Finding the share of Mg replaced by Zn that gives MgO (rock salt) a chosen mean nearest-neighbour distance

At what share of Mg replaced by Zn does the mean nearest-neighbour distance of MgO (rock salt) come to 2.1590 Å, give or take 0.0020 Å? This search answers the question with PBE calculations run in VASP. Runs are available at 0, 25, 50 and 75 % and at no other settings.

The search opens with a run at 50 %, which gives 2.1448 Å. The result is too low, but a single run says nothing about which way to go. A second run at 25 % gives 2.1363 Å. At 75 %, the available setting closest to the linear estimate of 92 % from the last two runs, the result is 2.1591 Å. The result is close enough to the target of 2.1590 Å, and no further runs are needed.

The following table gathers the runs described above, kept in the order in which they were done.

| share replaced (%) | mean nearest-neighbour distance (Å) |
|---|---|
| 50 | 2.1448 |
| 25 | 2.1363 |
| 75 | 2.1591 |